## Protocol: the pressure needed for a target change in volume per atom of NiCu2Se3 (P-6m2)

Using VASP 6.6.1 with PBE, I determine at which pressure the change in volume per atom of NiCu2Se3 (P-6m2) is −3.9 %, to within 0.2 %. The protocol allows runs at 1.5, 3, 4.5 and 6 GPa and at no other settings.

I begin with a run at 4.5 GPa and obtain −5.5 %.

This is too low. With only one run, I cannot tell which way to go, so I try 6 GPa next. It gives −7.0 %.

The linear estimate from the last two runs is about 2.9 GPa. The closest setting is 3 GPa. It gives −3.9 %.

This is close enough to −3.9 %, so no further run is needed.